**Looking through crystals that contain silicon for a crystal with a given minimum direct gap**

We search 11 crystals that contain silicon for one with a minimum direct gap of 5.4 eV to within 0.2 eV, running PBEsol calculations in GPAW one candidate at a time.

Earlier work has given us the mean nearest-neighbour distance for all candidates, shown in the following table.

| candidate | structure | mean nearest-neighbour distance (Å) |
|---|---|---|
| Si3Sn2 | C2/m | 2.449 |
| SiGe7 | Cm | 2.433 |
| SiGe3 | P-6m2 | 2.418 |
| K2SiF6 | Fm-3m | 1.971 |
| Si7Ge9 | Pm | 2.390 |
| Si3Ge | Pmn2_1 | 2.364 |
| Y2Si2O7 | C2/m | 1.752 |
| SiGePb2O8 | P3 | 1.754 |
| SiGeSn2O6 | R3 | 1.877 |
| ZrSiO4 | F-43m | 1.687 |
| ZrSi2O6 | C2 | 1.668 |

Among crystals that contain silicon, a larger mean nearest-neighbour distance has mostly gone with a smaller minimum direct gap in earlier results, which helps us decide what to try. For Y2Si2O7, the first candidate, we obtain 4.9 eV. Since the result is below the target, we pick a crystal with a smaller mean nearest-neighbour distance, namely ZrSiO4 (1.687 Å). It gives 5.0 eV. Too low. We move to ZrSi2O6, whose mean nearest-neighbour distance is smaller at 1.668 Å, and get 5.4 eV. This crystal is the one we were looking for, and the search stops here.